Problem: find the pressure for which the calculated mean nearest-neighbour distance of Cs2PbF6 (Fm-3m) lies within 0.0020 Å of 2.3424 Å. Method: PET-OMAD-S, in UPET 0.3.1. Only the following settings are available for runs: 0, 0.5, 1 and 2 GPa.

Starting at 2 GPa, we find 2.3211 Å.

Here pressure usually brings the atoms closer together. With the value so far too low, that places the next run at 0.5 GPa, and the result there is 2.3434 Å.

The value falls within the tolerance, so no further runs are needed. In all, the search took two runs.